### The density of CsClO3 (R3m) as a function of biaxial strain in the (11-20) plane

Using UPET 0.3.1 with PET-OMat-S, we search for the biaxial strain in the (11-20) plane giving CsClO3 (R3m) a density of 3.322 g/cm³, within 0.007 g/cm³. The available settings are -1.5, -0.75, 0, +0.75 and +1.5 %, and runs are limited to these.

First, at 0 %: 3.350 g/cm³.

So far the result is too high. Given that stretching a crystal usually lowers its density, +0.75 % is the natural next step, and it gives 3.319 g/cm³.

The target of 3.322 g/cm³ is thus met within the tolerance after two runs.

Exactly 3.322 g/cm³ should lie near +0.677 %, by interpolation between the runs.